This section looks for the biaxial strain in the (0001) plane at which the net spin moment per atom of CrWN2 (P-6m2) comes to 0.02 μB (to within 0.01 μB). The calculations use PBEsol in Quantum ESPRESSO. Only the settings -1.5, -1, -0.5 and 0 % are available for calculation.

At 0 %, the starting point, the result is 0.13 μB. With the first setting already at the limit of the range and its result too high, every remaining candidate lies on one side. Next in line is −0.5 %, with a result of 0.09 μB. Drawing a straight line through the last two results, we expect the target at about −1.37 %. The nearest setting we can use is −1.5 %. It gives 0.02 μB. Since this is close enough to 0.02 μB, the search ends at this point.